Screening crystals that contain cadmium for a target band gap

Among 9 crystals that contain cadmium, a crystal is sought whose band gap lies within 0.1 eV of 2.3 eV. The band gap is obtained candidate by candidate from GLLB-SC calculations in GPAW 26.7.0. Structural relaxation had been carried out in advance with r2SCAN, and the resulting geometries were used as given.

Each candidate's mean atomic mass, known beforehand, is given in the following table.

```json
[
  {"candidate": "CaCd2As2 (P-3m1)", "mean atomic mass (u)": 82.95},
  {"candidate": "CaCdPF (P4/nmm)", "mean atomic mass (u)": 50.62},
  {"candidate": "Cd3Te2S (P31m)", "mean atomic mass (u)": 104.08},
  {"candidate": "CdTe (wurtzite)", "mean atomic mass (u)": 120.00},
  {"candidate": "MgCd2Te3 (Cmc2_1)", "mean atomic mass (u)": 105.32},
  {"candidate": "CdF2 (fluorite)", "mean atomic mass (u)": 50.14},
  {"candidate": "ZnCdHgS3 (C2)", "mean atomic mass (u)": 79.09},
  {"candidate": "Be2CdHgS4 (P3m1)", "mean atomic mass (u)": 57.41},
  {"candidate": "CdSe (zinc blende)", "mean atomic mass (u)": 95.69}
]
```

For crystals that contain cadmium, a higher mean atomic mass has mostly been accompanied by a smaller band gap in earlier results. This relation is used to direct the search.

The first candidate is CdF2, whose band gap comes out as 6.2 eV. As the value is too high, the search moved to a higher mean atomic mass, taking MgCd2Te3 (105.32 u). The outcome was 2.3 eV. This crystal is therefore the one sought, and the search is concluded after two runs.